Which of 12 crystals of four elements reaches a band gap of 1.57 eV, within 0.10 eV? We answer this with LAK in VASP, calculating one candidate at a time. The crystal structures come from an earlier relaxation with PBE. We already know the mean atomic mass of every candidate, as the following table shows.

```
candidate    structure  mean atomic mass (u)
Mn4RhIr3Si4         Pm                    84
Pr2TiAlO6          R-3                    45
Si2CSO              Cc                    23
CdSbS2Cl          Pnma                    67
InCu2BiO4         P2/m                    64
LuHfNbAl          Pmm2                   118
FeCoNi9Pt         P3m1                    70
TiTaSi2Ge2        F222                    72
CaZrAl2O6          R32                    28
Li2NbBiO6         Amm2                    41
CsLaTeSe          Pmm2                   120
Al5GaIn2N8        P3m1                    34
```

This trend holds for crystals of four elements in earlier results: as the mean atomic mass gets higher, the band gap mostly gets smaller. It guides which candidate comes next. FeCoNi9Pt comes first and gives a band gap of 0.00 eV. To raise the value, the next candidate is Al5GaIn2N8, with a lower mean atomic mass of 34 u. It gives 1.55 eV. That matches the target of 1.57 eV within the tolerance, and the search ends after two runs.